**The band gap of ZnTe (zinc blende) as a function of the biaxial strain in the (001) plane**

The task is to find the biaxial strain in the (001) plane that brings the band gap of ZnTe (zinc blende) to 0.75 eV, within 0.01 eV. Each run is a calculation with LDA in Elk. The structures used here come from an earlier relaxation with PBE. Calculations are available only at the following settings: -1, 0, +1 and +2 %.

The first run, at 0 %, gives 0.84 eV.
The value is above the target. The direction to move is not yet known, so we try -1 %. The result is 0.85 eV.
The value moved away from the target. We therefore turn to +2 %, on the opposite side. The result is 0.66 eV.
The last two runs define a straight line. It meets the target at roughly +0.6 %. The closest setting available is +1 %, with a result of 0.75 eV.
This lies within the tolerance of the target, so the search ends.